Selecting from crystals that contain silicon by density

We look among 14 crystals that contain silicon for one whose density equals 4.406 g/cm³ to within 0.300 g/cm³. Each candidate in turn receives a PBEsol calculation in GPAW. Each candidate comes with a known mean atomic mass, listed here.

| candidate | mean atomic mass (u) |
|---|---|
| Si3Sn (P-3m1) | 50.74 |
| SiGeO4 (I-4) | 27.45 |
| Zr5SiN8 (I-4) | 42.59 |
| Si7Ge (P3m1) | 33.65 |
| ZrSi (Cmmm) | 59.65 |
| TaWSi2 (P4/mmm) | 105.24 |
| ZrTi2TaSi4 (Cmmm) | 60.03 |
| CaSiAs2 (I-42d) | 54.50 |
| ScNbSi4 (F222) | 41.70 |
| NbSiGeC (P3m1) | 51.41 |
| HfSiGeO6 (P2) | 41.69 |
| SiGe (wurtzite) | 50.36 |
| SiGe4 (Imma) | 63.72 |
| NbReSi2Ge2 (Cm) | 80.09 |

Within crystals that contain silicon, a crystal with a higher mean atomic mass mostly also has a higher density, according to earlier results. The choice of the next candidate rests on this.

1. We take Zr5SiN8 first and obtain a density of 5.481 g/cm³.
2. The value lies above the target. We therefore choose Si7Ge, with a lower mean atomic mass of 33.65 u, and obtain 2.737 g/cm³.
3. A straight line through the last two results puts the target at a mean atomic mass of about 39.09 u. Among the remaining candidates, HfSiGeO6 comes nearest (41.69 u), and it gives 3.778 g/cm³.
4. Since the result falls short of the target, the next candidate has a higher mean atomic mass. We take ScNbSi4 (41.70 u) and find 4.599 g/cm³.

Here the result agrees with the target of 4.406 g/cm³, which identifies this crystal as the one sought.